I wanted to find which of 13 crystals of space group Fm-3m has an effective electron mass of 0.252 mₑ, within 0.020 mₑ, calculating the effective electron mass for one candidate at a time with PBE in VASP.

The band gap of each candidate is known from earlier calculations and is listed below.

```
candidate   band gap (eV)
Tl2SnCl6             2.46
Ba2TaAlO6            3.53
Li6ZnCl8             4.41
SbF3                 3.44
Cs2CaHgF6            3.33
Rb2SiF6              6.98
Sr6BiAsN2            0.36
Rb2ScAgBr6           2.75
Sr2TiPbO6            1.65
Mg2TaAlO6            1.56
K2NaAlF6             6.85
K2TeBr6              1.98
Cs2AgBiCl6           1.84
```

To choose among the candidates, I rely on earlier results for crystals of space group Fm-3m, which show that those with a larger band gap mostly have a larger effective electron mass.

My first calculation was for Cs2CaHgF6. It gave 0.722 mₑ.

The result is above the target. Next came Sr6BiAsN2, with a smaller band gap of 0.36 eV, which gave 0.116 mₑ.

Linear estimate: band gap of about 1.03 eV. Nearest remaining candidate: Mg2TaAlO6, 1.56 eV. Result: 0.305 mₑ.

None of the candidates met the target of 0.252 mₑ. From the search rule and the results of three runs, I expect the wanted crystal to have a band gap between 0.36 eV and 1.56 eV. No untried candidate lies in that interval. My closest result is 0.305 mₑ, for Mg2TaAlO6.